## Search over biaxial strain in the (0001) plane for a target volume per atom of Nb2SiN3 (P-3m1)

At which biaxial strain in the (0001) plane does the volume per atom of Nb2SiN3 (P-3m1) come to 9.65 Å³, within 0.03 Å³? Runs with PBE in Quantum ESPRESSO were made to find out. Runs were possible only at the following settings: -3.6, -2.4, -1.2 and 0 %.

At 0 %, the first run gave 9.84 Å³. Because stretching a crystal usually gives it more volume and the value so far was too high, the setting -1.2 % was tried next. It gave 9.66 Å³. The value lay within the tolerance, which ended the search.